Which of 14 crystals that contain lithium has a bulk modulus of 86 GPa, within 3 GPa? The bulk modulus is calculated for one candidate at a time, with MACE-MPA-0 in MACE. Earlier calculations give the mean nearest-neighbour distance for each candidate, as shown below.

```
candidate           mean nearest-neighbour distance (Å)
KLiTi4O8 (F-43m)                                 2.0524
KLiBi2O6 (R3)                                    2.1775
Li3In (Fm-3m)                                    2.9003
Li3SbO4 (Pmn2_1)                                 1.9437
Li6BiSbO8 (P2)                                   2.0579
LiAuGe (P6_3/mmc)                                2.7030
Li4Ru3MoP4 (Amm2)                                2.4161
Li2CdSiSe4 (I-4)                                 2.4251
Cs4NaLi3Si2O8 (P1)                               2.0312
CsLi6BiO6 (R-3m)                                 2.1144
Li3Cd (Fm-3m)                                    2.8941
Li4ZnAg2Sn (R3m)                                 2.7534
LiInTe2 (R3m)                                    2.7495
LiMgAuSn (F-43m)                                 2.8960
```

For crystals that contain lithium, earlier results indicate that a larger mean nearest-neighbour distance mostly goes with a lower bulk modulus, and the choice of candidates is guided by this.

Starting with Li3In, the bulk modulus is found to be 23 GPa. Too low. We move to a smaller mean nearest-neighbour distance and take CsLi6BiO6, whose mean nearest-neighbour distance is 2.1144 Å. The result is 86 GPa. This crystal is therefore the one that was sought, and the search ends here.